I looked for the share of Ge replaced by C at which the mean nearest-neighbour distance of SiGe (zinc blende) reaches 2.17 Å, within 0.03 Å, by calculating it with r2SCAN in GPAW 26.7.0. Only 0, 25, 50, 75 and 100 % can be used as settings.

Starting at 75 %, I obtain 2.00 Å. Because the result is too low and a single point gives no direction, the next run was at 50 %. It yields 2.08 Å.

Drawing a straight line through the two most recent results puts the target at roughly 22 %. The nearest setting I can use is 25 %. It gives 2.16 Å. The value is within the tolerance, so the search was complete after three runs.

The following table gives the complete sequence of runs described above.

| share replaced (%) | mean nearest-neighbour distance (Å) |
|---|---|
| 75 | 2.00 |
| 50 | 2.08 |
| 25 | 2.16 |